Out of 11 crystals that contain gallium, which one has a volume per atom of 17.11 Å³ (within 0.50 Å³)? To find out, we calculated the volume per atom for the candidates one after the other, using r2SCAN in VASP.

For every candidate the mean atomic mass is already known, and we list it here.

| candidate | structure | mean atomic mass (u) |
|---|---|---|
| GaCuSeO | P3m1 | 57.06 |
| Al2Ga2In2Sb5As | Pm | 92.23 |
| Ga6SbAs3P2 | Cm | 68.90 |
| AlGa4InP6 | P3m1 | 50.54 |
| YGaO3 | R3c | 41.33 |
| BaLi3GaTe4 | P-43m | 82.03 |
| GaInSbP | Pmm2 | 84.32 |
| AlGaAu2Se4 | I-4 | 100.82 |
| Ga4Te3S3 | Immm | 75.79 |
| Ga2SeS2 | Imm2 | 56.51 |
| GaIn5SbAs5 | Cm | 95.02 |

Previous results for crystals that contain gallium suggest that the mean atomic mass and the volume per atom tend to rise together: a higher mean atomic mass mostly means a larger volume per atom. We let this guide our choice.

We started with Ga4Te3S3, which gives 22.30 Å³. This is higher than we want, so we went to GaCuSeO, whose mean atomic mass of 57.06 u is lower. We get 17.02 Å³. Since this is within the tolerance of the target, we can stop here.